Among 15 crystals that contain nickel, which one reaches a volume per atom of 16.818 Å³, within 0.300 Å³? Candidates are calculated one by one with PBE in VASP 6.6.1. For all candidates, the mean atomic mass is known beforehand:

<table>
<tr><th>candidate</th><th>structure</th><th>mean atomic mass (u)</th></tr>
<tr><td>Y2Co11Ni6</td><td>R-3m</td><td>62</td></tr>
<tr><td>MnNi6Se8</td><td>Fm-3m</td><td>69</td></tr>
<tr><td>Zr3Ni3Sb4</td><td>I-43d</td><td>94</td></tr>
<tr><td>Fe4Co3Ni</td><td>Im-3m</td><td>57</td></tr>
<tr><td>NiRu3Ge6</td><td>P-4c2</td><td>80</td></tr>
<tr><td>Ni2AuSn</td><td>P4/mmm</td><td>108</td></tr>
<tr><td>AlCoNi</td><td>half-Heusler</td><td>48</td></tr>
<tr><td>YCr2Ni3</td><td>P6/mmm</td><td>61</td></tr>
<tr><td>V4Ni2C</td><td>Fd-3m</td><td>48</td></tr>
<tr><td>Er4MgNi</td><td>F-43m</td><td>125</td></tr>
<tr><td>AlCoNiIr</td><td>F-43m</td><td>84</td></tr>
<tr><td>Zr6Hf3NiW4</td><td>P6_3/mmc</td><td>134</td></tr>
<tr><td>Ni3IrSi8</td><td>P4/mmm</td><td>49</td></tr>
<tr><td>LiNiP</td><td>P4/nmm</td><td>32</td></tr>
<tr><td>CoNi2PtSi8</td><td>Cm</td><td>50</td></tr>
</table>

The choice is guided by a trend seen in earlier results for crystals that contain nickel: a higher mean atomic mass mostly goes with a larger volume per atom.

1. For CoNi2PtSi8, the first candidate, the calculation gives 13.923 Å³.
2. Too low. Moving to a higher mean atomic mass, the next candidate is MnNi6Se8 at 69 u, giving 16.683 Å³.

It falls within the tolerance, so the crystal has been found.